The biaxial strain in the (001) plane at which CsW2O6 (Fd-3m) attains a chosen strain normal to the plane

Using UPET with PET-OMat-S, we looked for the biaxial strain in the (001) plane at which CsW2O6 (Fd-3m) attains a strain normal to the plane of 1.3 %, accepting results within 0.1 %. Runs are available at -2, -1, +1 and +2 % and at no other settings.

Beginning at −1 %, we find 0.7 %.

The value so far is too low. Since a crystal that is stretched in a plane usually gets thinner across it, the next run moved to −2 %, which gave 1.3 %.

This meets the target of 1.3 % within the tolerance, which concludes the search.